Calculations with LDA in SIESTA were used to find the pressure at which the maximum zone-centre phonon frequency without LO shift of TiAl (P4/mmm) is 351 cm⁻¹, within 2 cm⁻¹. The setting can only take the values 0, 2, 4, 6 and 8 GPa.

A first run at 4 GPa yields 331 cm⁻¹. That is too low, and one run does not show which direction helps, so I ran 2 GPa as well: 322 cm⁻¹. The last two runs, joined by a straight line, reach the target at roughly 8.4 GPa. At 8 GPa, the nearest possible setting, the result is 351 cm⁻¹. That is within the tolerance of the target, so the search stops here after three runs.